This section searches 10 films with (11-20) faces for one with a surface energy of 0.34 J/m² to within 0.05 J/m², calculating the surface energy of each candidate in turn with LDA in CP2K 2026.2. Values of the mean nearest-neighbour distance from earlier calculations are given for each candidate in the table below.

```
candidate          crystal structure   film  mean nearest-neighbour distance (Å)
AlBSb2(11-20)                    R3m  8.1 Å                                 2.34
Ga2AsP(11-20)                   P3m1  3.9 Å                                 2.30
HgGeSb2(11-20)                   R3m  4.5 Å                                 2.59
ScZnAlO4(11-20)                  R3m  4.9 Å                                 1.83
VN(11-20)                    WC type  6.8 Å                                 1.95
MgSnN2(11-20)                    R3m  6.8 Å                                 1.98
CdGeO3(11-20)                   R-3c  5.3 Å                                 1.90
ZnCdSe2(11-20)                  P3m1  6.2 Å                                 2.43
LaHg2(11-20)                  P6/mmm  5.0 Å                                 3.10
Ge2SnTe2Se(11-20)               P3m1  4.2 Å                                 2.69
```

The selection uses a trend seen in earlier results for films with (11-20) faces: a larger mean nearest-neighbour distance mostly comes with a lower surface energy.

Run 1: ZnCdSe2(11-20), surface energy 0.42 J/m².

This is too high, so a crystal with a larger mean nearest-neighbour distance is next: HgGeSb2(11-20), with a mean nearest-neighbour distance of 2.59 Å. It gives 0.36 J/m².

With a deviation from 0.34 J/m² inside the tolerance, this crystal is the one sought.